### Which of the cadmium vacancies in crystals that contain tellurium has the wanted defect formation energy

Calculations with PET-OMAD-S in UPET, done one candidate at a time, were used to find which of 11 cadmium vacancies in crystals that contain tellurium has a defect formation energy of 2.180 eV, within 0.020 eV.

Each candidate already has a calculated outward shift of the neighbours from earlier work. These are the values:

```
candidate	crystal structure	defect	mean outward shift of neighbours (Å)
Cd5HgTe3S3	Pm	Cd vacancy (site 2 of 5), cell of 23 atoms	-0.34
CdHg2Te3	P3m1	Cd vacancy, cell of 23 atoms	-0.28
Cd3TeSeS	P3m1	Cd vacancy (next to 3 S and 1 Se), cell of 23 atoms	-0.09
MgZnCdHgTe4	I-4	Cd vacancy, cell of 31 atoms	-0.29
Cd8Te3Se5	Cm	Cd vacancy (site 7 of 8), cell of 31 atoms	-0.21
Zn4Cd4Te7S	Cm	Cd vacancy (site 3 of 4), cell of 31 atoms	-0.26
ZnCdHgTe3	Imm2	Cd vacancy, cell of 29 atoms	-0.33
ZnCd4Te5	R3m	Cd vacancy (site 4 of 4), cell of 29 atoms	-0.26
Cd3Te2Se	Pm	Cd vacancy (site 6 of 6), cell of 23 atoms	-0.19
MgCd4Te4Se	Cm	Cd vacancy (site 2 of 4), cell of 29 atoms	-0.24
Zn3BeCd4Te8	Pm	Cd vacancy (site 4 of 4), cell of 31 atoms	-0.29
```

The choice is guided by earlier results for cadmium vacancies in crystals that contain tellurium, where a larger outward shift of the neighbours mostly came with a higher defect formation energy.

First candidate: the Cd vacancy in Cd8Te3Se5, with a defect formation energy of 2.574 eV. Too high. Moving to a smaller outward shift of the neighbours, I ran the Cd vacancy in MgZnCdHgTe4 (outward shift of the neighbours -0.29 Å) and got 2.177 eV. This crystal meets the target within the tolerance. Total: two runs.